We look for the share of Se replaced by S that brings the lattice parameter a of HfSe2 (single layer) to 3.708 Å (tolerance 0.006 Å), calculating with PBEsol in GPAW. Only a fixed set of settings can be run here: 0, 25, 62.5, 87.5 and 100 %.

At 100 %, the result is 3.597 Å. Too low on the first run, at the edge of the range. Only one direction is left to search. With 87.5 %, the result is 3.610 Å.

That step went the right way but not far enough, so the next run is further on, at 25 %. It gives 3.681 Å. A straight line through the last two runs reaches the target at about 1 %. The nearest available setting is 0 %, which gives 3.712 Å. This meets the target, and we stop.